# Biaxial strain in the (001) plane as a control on the mean nearest-neighbour distance of Li2Zn5Pt5 (Cmm2)

For Li2Zn5Pt5 (Cmm2), the question is which biaxial strain in the (001) plane yields a mean nearest-neighbour distance of 2.5360 Å within 0.0010 Å. Calculations with PBEsol, carried out in SIESTA, provide the answer. Calculations are available only at the following settings: -1.5, -1, -0.5 and 0 %.

Starting at 0 %, the result is 2.5574 Å.

The current value is too high, and the physics offers a clear guide here: stretching a crystal usually moves its atoms apart. Following this, the search turns to -0.5 %, where the value is 2.5506 Å.

A linear estimate from the last two results places the target near -1.57 %. We therefore run at -1.5 %, the closest available setting, and obtain 2.5356 Å.

That result is close enough to the target, so no further runs are needed. In total the search took three runs.

For reference, all of these runs are collected in the following table in the order they were made.

| strain (%) | mean nearest-neighbour distance (Å) |
|---|---|
| 0 | 2.5574 |
| -0.5 | 2.5506 |
| -1.5 | 2.5356 |